**Adjusting the pressure to obtain a given volume per atom in LaRh3B2 (P6/mmm)**

I looked for the pressure at which the volume per atom of LaRh3B2 (P6/mmm) reaches 13.26 Å³, within 0.02 Å³, by calculating it with PBEsol in the unnamed plane-wave code. Only 0, 0.3, 0.7, 1.5, 3, 5, 7.5 and 10 GPa can be used as settings.

At 3 GPa, the first calculation yields 13.18 Å³. I found the value to be too low. As pressure lowers the volume per atom, the next setting to try was 0 GPa, and it gave 13.36 Å³. A linear estimate from the last two points gives about 1.67 GPa, so I chose the nearest available setting, 1.5 GPa. This yields 13.27 Å³. That is close enough to the target of 13.26 Å³, and no further runs were needed.